# Which of the crystals of space group Cm has the wanted band gap

I was looking for one among 12 crystals of space group Cm with a band gap of 1.659 eV, to within 0.100 eV. Each candidate was calculated in turn in GPAW using HSE06@PBE. The crystal structures had been relaxed with r2SCAN before these calculations.

I already had the mean atomic mass for all candidates:

| candidate | mean atomic mass (u) |
|---|---|
| B4PN3 | 14.53 |
| Cs4Bi2AsCl3 | 113.09 |
| CaMg2CdO4 | 33.14 |
| MgCd2HgS4 | 72.24 |
| Si2Ge2Sn | 64.03 |
| MgCd6Te6Se | 110.24 |
| AlGa2SbAs2 | 73.01 |
| MgSi2SnN4 | 31.90 |
| Cd6Te3Se2S | 103.94 |
| Cd2TeSe | 107.85 |
| AlB3P2N2 | 18.67 |
| Zr3Hf3N4O6 | 60.07 |

For crystals of space group Cm, a higher mean atomic mass had mostly gone with a smaller band gap in earlier results. I chose candidates with that in mind.

I started with B4PN3, which gave 1.772 eV. The result was above the target, so the next candidate needed a higher mean atomic mass. I chose AlB3P2N2 (18.67 u), which gave 1.698 eV. That was within the tolerance of the target, so this crystal was the one I was looking for.